At what biaxial strain in the (10-10) plane does the mean nearest-neighbour distance of SrTiO3 (R-3) reach 1.9973 Å, within 0.0005 Å? We answer this with PBEsol calculations in the unnamed plane-wave code. Calculations can only be run at the following settings: -1.5, 0, +1.5 and +3 %.

The first run, at +3 %, gives 1.9986 Å. The value so far is too high. Since stretching a crystal usually moves its atoms apart, the next run uses 0 %, which gives 1.9954 Å. From the last two runs, a linear estimate gives roughly +1.8 %. The run at +1.5 %, the closest available, yields 1.9974 Å. That meets the tolerance, and the search finishes after three runs.